Here we search for the shear strain between [110] and [001] that brings the mean nearest-neighbour distance of Gd3SbC (Pm-3m) to 2.670 Å within 0.001 Å, using PBE in VASP. Only 0, +2.25, +4.5 and +6.75 % can be chosen as settings for a run.

The first run, at +2.25 %, gives 2.664 Å. Too low. With only one point we do not yet know which way to move, so we run at +4.5 % and get 2.659 Å.

Fitting a straight line through the last two results gives about -0.4 %. The next run is at 0 %, as close as we can get, and it gives 2.669 Å. With this, we are within the tolerance of the target, and no further runs are needed.